The task is to find, among 11 crystals of space group R3, a crystal with a band gap of 4.277 eV within 0.100 eV. We use revPBE in GPAW and treat the candidates one by one. We take the crystal structures from relaxations carried out beforehand with PBE.

For every candidate the mean atomic mass is already known. The table gives it.

```
candidate	mean atomic mass (u)
Cu2MoSnSe6	82
NbAlCd2S6	54
NaLiHfWO6	49
Sc3GaO6	30
Zr3Si3N8	34
LaScAlBiO6	52
ZrHfMo4N6	61
KLiNb2O6	33
ScGaIn2O6	44
Ga3InO6	42
FeRe3Si4	91
```

The choice of the next candidate follows a trend seen in earlier results for crystals of space group R3: a higher mean atomic mass mostly comes with a smaller band gap.

The search starts with NaLiHfWO6. Its band gap is 2.794 eV. The value lies below the target. We therefore choose KLiNb2O6, with a lower mean atomic mass of 33 u, and obtain 2.665 eV. The rule of thumb fails for KLiNb2O6, whose result lies further from the target. The mean atomic mass therefore does not determine everything, and we carry on. We are below the target and move to Sc3GaO6, whose mean atomic mass of 30 u is lower. This gives 4.284 eV. With this crystal the search reaches its goal. It takes three runs in all.